I want the density of W2N3 (P6_3/mmc) to come to 12.571 g/cm³, within 0.030 g/cm³, and I search for the strain along [0001] under uniaxial stress that achieves this with HSE06+D3(BJ) calculations in the unnamed code. You can choose among 0, +1.2, +2.4 and +3.6 %, since these are the settings at which runs can be done.

I start at +1.2 % and get 12.624 g/cm³. The value so far is too high. Since stretching a crystal usually lowers its density, I know which side to search on, and I try +2.4 % next. It gives 12.481 g/cm³. Neither +1.2 % nor +2.4 % gives a result within the tolerance, although they are neighbours and 12.571 g/cm³ lies between their results. There is no setting in between to try. The closest is +1.2 %, at 12.624 g/cm³, and a straight line between the two results suggests about +1.6 %.